Search for a target formation energy among crystals that contain mercury

To find which of 15 crystals that contain mercury reaches a formation energy of -0.5380 eV/atom to within 0.0400 eV/atom, candidates were calculated in turn using MACE-MPA-0 as implemented in MACE 0.3.16. Earlier calculations give the mean nearest-neighbour distance for each candidate, as shown below.

| candidate | structure | mean nearest-neighbour distance (Å) |
|---|---|---|
| Zn3Hg3SeS5 | P3m1 | 2.45 |
| ZnCdHgTe3 | P3m1 | 2.78 |
| Cs2HgO2 | I4/mmm | 2.36 |
| LiHg3 | P6_3/mmc | 3.02 |
| Cd2Hg3Te3Se2 | Cm | 2.76 |
| Mg5HgSe5S | Cm | 2.58 |
| HgPbSe2 | P-4m2 | 2.82 |
| HgPt2S3 | P-3m1 | 2.45 |
| Hg2BiBr | R-3m | 3.10 |
| Cd3HgSeS3 | P3m1 | 2.60 |
| HgSiO3 | C2/m | 1.85 |
| MgZn2HgS4 | P3m1 | 2.41 |
| Hg8Te3Se2S3 | Pm | 2.69 |
| MnHgSe2 | R3m | 2.61 |
| HgSnPb2Te4 | P2/m | 3.16 |

Among crystals that contain mercury, a larger mean nearest-neighbour distance has in earlier results mostly gone with a higher formation energy, which served as a guide in choosing the next candidate.

The first candidate is Mg5HgSe5S, whose formation energy comes out as -1.1016 eV/atom. The value being too low, the search turns to LiHg3, which has a larger mean nearest-neighbour distance (3.02 Å). Its calculated value is -0.1911 eV/atom. A linear estimate from the two latest results places the target near a mean nearest-neighbour distance of 2.85 Å. The nearest remaining crystal is HgPbSe2 (2.82 Å), which yields -0.2806 eV/atom. The value being too high, the search turns to MnHgSe2, which has a smaller mean nearest-neighbour distance (2.61 Å). Its calculated value is -0.3316 eV/atom. As the value is above the target, Cd3HgSeS3 is chosen next for its smaller mean nearest-neighbour distance of 2.60 Å, and it gives -0.5123 eV/atom. Its result meets the target of -0.5380 eV/atom within the tolerance, which identifies it as the crystal sought.